**Crystals that contain phosphorus: search for a crystal with the required estimated Vickers hardness**

Which of 17 crystals that contain phosphorus has an estimated Vickers hardness of 3.61 GPa, within 0.30 GPa? Candidates were calculated one at a time using PBE in the unnamed code. The table below records the volume per atom of each candidate, as obtained in earlier calculations.

| candidate | volume per atom (Å³) |
|---|---|
| AlInSbP (R3m) | 28.173 |
| GaBPN (P3m1) | 12.027 |
| In6Sb2AsP3 (P31m) | 30.119 |
| Al4GaAs4P (R3m) | 22.984 |
| AlGaAsP (I2_12_12_1) | 22.182 |
| Ga3InAs2P2 (Fmm2) | 23.558 |
| Al6Sb3As2P (Cm) | 26.222 |
| Al3In3SbAs2P3 (Pm) | 25.739 |
| Ga4SbAs2P (P-42m) | 24.464 |
| In6AsP5 (C222) | 26.946 |
| GaP (zinc blende) | 20.866 |
| AlGa2B3P6 (Cm) | 16.131 |
| AlInP2 (P3m1) | 23.512 |
| Al3In3Sb2AsP3 (Pmm2) | 26.728 |
| Al4SbAs2P (Pmm2) | 24.283 |
| In3As2P (I-4m2) | 28.521 |
| In3BAs2P2 (R3m) | 24.123 |

Previous results for crystals that contain phosphorus had shown that a larger volume per atom was mostly accompanied by a lower estimated Vickers hardness, and the next pick was based on this.

Run one was done for AlInSbP and gave 4.41 GPa. To bring the value down, a larger volume per atom was needed. In3As2P, at 28.521 Å³, was calculated and returned 4.04 GPa. The value was above the target. In6Sb2AsP3 followed, with a larger volume per atom of 30.119 Å³, and yielded 3.60 GPa. This crystal fulfilled the target, 3.61 GPa, and the search ended after three runs.